# Screening crystals that contain silver for a wanted minimum direct gap

The question is which of 10 crystals that contain silver reaches a minimum direct gap of 1.382 eV, to within 0.060 eV. Each candidate is calculated in turn using TASK in VASP. Before these calculations, the structures were relaxed with a different method, HSE06.

Each candidate's mean atomic mass is known in advance and is given in the following table.

| candidate | mean atomic mass (u) |
|---|---|
| VAg3Te4 (P-43m) | 110.6 |
| ScAgO2 (R-3m) | 46.2 |
| ZnAg2SnS4 (I-4) | 66.0 |
| AgGaS2 (I-42d) | 60.4 |
| CaInAgSe3 (Cm) | 83.3 |
| In2Ag2TeSe3 (C2) | 101.2 |
| Al2Ag2TeSe3 (C2) | 79.3 |
| MgInAgSe3 (Cm) | 80.7 |
| CaAg2S2 (P-3m1) | 64.0 |
| Ga2Ag2TeSe3 (C2) | 90.0 |

For crystals that contain silver, earlier results show that a higher mean atomic mass mostly goes with a smaller minimum direct gap, and the choice of candidates followed this trend.

The first candidate is ScAgO2, and its minimum direct gap comes out as 3.979 eV.

Too high, so a crystal with a higher mean atomic mass is tried: In2Ag2TeSe3, at 101.2 u, which gives 1.025 eV.

A straight line through the last two results suggests a mean atomic mass near 94.6 u. Of those remaining, Ga2Ag2TeSe3 (90.0 u) is closest, and it gives 1.400 eV.

This crystal meets the target within the tolerance, which ended the search after three runs.